**Tuning the pressure of CdS (wurtzite) by isotropic strain**

Search over isotropic strain for CdS (wurtzite). Goal: pressure = −0.9 GPa within 0.2 GPa. Runs: PBE, the unnamed code. Runs are available only at +0.6, +1.2, +1.8, +2.4 and +3 %.

First run at +2.4 % gives −3.2 GPa. +1.2 % was chosen next because compressing the lattice raises the pressure and the value so far is too low. It gives −1.8 GPa. A line through the last two results gives about +0.43 %. Nearest setting is +0.6 %, result −0.9 GPa. The result is close enough to −0.9 GPa. Search ends.